We search 9 crystals of space group P4/mmm for an effective hole mass of 0.389 mₑ within 0.020 mₑ, calculating each candidate separately with LAK in VASP. A prior relaxation with PBEsol provides the crystal structures for these calculations.

From earlier calculations, the minimum direct gap of every candidate is known:

```
candidate   minimum direct gap (eV)
La2ScAlO6                       3.5
YScN2                           0.6
Ca2TiSnO6                       3.1
SrLi4Se2I2                      2.5
CaLi4Se2I2                      2.9
Cs3I2Br                         4.6
TiSnPb2O6                       2.4
ZrTiPb2O6                       2.2
BaLi4Se2I2                      1.8
```

Earlier results for crystals of space group P4/mmm show that those with a larger minimum direct gap mostly have a larger effective hole mass. This guides the choice among the candidates.

BaLi4Se2I2 comes first and gives an effective hole mass of 0.862 mₑ.

Since the value is too high, we move to a smaller minimum direct gap and calculate YScN2 (0.6 eV), which yields 0.379 mₑ.

That matches the target of 0.389 mₑ within the tolerance, and the search ends after two runs.